Let me now determine at which share of Sr replaced by Pb the band gap of SrSe (rock salt) equals 2.0 eV to within 0.1 eV. I calculate it with PBEsol, running FLEUR. I can only run the calculation at 0, 25, 50, 75 and 100 %, so I will restrict the search to these settings.

I begin at 50 %, which gives 0.7 eV.
So far the result is too low, but one point alone does not show the direction. At 25 % I obtain 1.3 eV.
That moved in the right direction, though not far enough. The next run is at 0 %, further on, and gives 2.0 eV.
That meets the target 2.0 eV within the tolerance, and I stop.

All the runs I went through are set out below in the order in which they were done.

| share replaced (%) | band gap (eV) |
|---|---|
| 50 | 0.7 |
| 25 | 1.3 |
| 0 | 2.0 |